The task is to find the biaxial strain in the (001) plane at which the maximum atomic spin moment of MnFeNi2 (P4/mmm) reaches 3.14 μB, within 0.01 μB. Each run is a PBE calculation in CP2K. A prior relaxation with PBEsol provided the crystal structures for these calculations. The set of permitted settings is limited to -3, -2, -1 and 0 %.

The first run, at -2 %, gives 3.07 μB. Too low, but a single run cannot show which way to move. The second run, at 0 %, yields 3.20 μB. A straight line through the last two runs reaches the target at about -0.9 %. The nearest available setting is -1 %, which gives 3.14 μB. With this result inside the tolerance, the workflow finishes after three runs.